Among 8 point defects in crystals that contain oxygen, one is sought whose maximum gap near the Fermi level equals 4.066 eV within 0.100 eV. Each candidate is calculated in turn with r2SCAN in GPAW.

For each candidate, the change in volume per atom has already been calculated. These values are given in the table that follows.

| candidate | crystal structure | defect | change in volume (%) |
|---|---|---|---|
| TiVO3 | R3c | 25% Pb | 5.818 |
| Si2GeSnO8 | Cmm2 | 12.5% H | 4.835 |
| AlCuO2 | R-3m | Au-doped, cell of 28 atoms | 5.459 |
| HfGe3O8 | Cmmm | 12.5% N | 1.652 |
| NbAsO5 | P4/nmm | Si-doped, cell of 28 atoms | −1.501 |
| TaAlO4 | I4_1md | Nb-doped, cell of 36 atoms | −0.065 |
| BaSrZr2O6 | Imm2 | 16.7% F | 2.298 |
| GeO2 | rutile | 12.5% F | 7.406 |

In earlier results for point defects in crystals that contain oxygen, those with a larger change in volume per atom mostly had a smaller maximum gap near the Fermi level. The search relies on this trend when choosing candidates.

Starting with Si2GeSnO8 with 12.5% H, the search obtains a maximum gap near the Fermi level of 1.920 eV.

The result lies below the target, so the search turns to Nb-doped TaAlO4, whose change in volume per atom of −0.065 % is smaller. Its calculated value is 3.030 eV.

This is too low, so the next candidate should have a smaller change in volume per atom: Si-doped NbAsO5, with −1.501 %. It gives 4.037 eV.

This is close enough to the target of 4.066 eV, and the search among the crystals ends here.